### On the share of In replaced by Al required for a prescribed volume per atom of GaInP2 (Cm)

The target is a volume per atom of 21.0 Å³ for GaInP2 (Cm), within 0.1 Å³. The corresponding share of In replaced by Al is located by a sequence of PBEsol calculations in Quantum ESPRESSO. Calculations can be carried out only at 0, 33.3, 66.7 and 100 %.

The initial run is made at 0 % and yields 22.6 Å³.
The search began at an extreme of the available settings. The value obtained there was too high, which leaves only settings on one side. Of these, 66.7 % is taken next and gives 21.0 Å³.
Since this is within the tolerance, the search terminates here, having required two runs.